**Tuning the maximum zone-centre phonon frequency without LO shift of MoP (WC type) by biaxial strain in the (0001) plane**

The biaxial strain in the (0001) plane giving a maximum zone-centre phonon frequency without LO shift of 399.23 cm⁻¹ ± 0.90 cm⁻¹ for MoP (WC type) is sought. Runs are made with PBE in CP2K 2026.2. Calculations can be carried out at -1.2, 0, +1.2 and +2.4 % and at no other settings.

The first run is made at -1.2 %. Result: 404.53 cm⁻¹.

The first run was made at an end of the available range and gave a value that was too high, so only settings on one side remain. +1.2 % was run next and gave 392.80 cm⁻¹.

By a straight line through the two latest results, the target lies at about -0.1 %. The run at 0 %, nearest to it, gives 399.17 cm⁻¹.

The value is within the tolerance, and the search was stopped here, after three runs.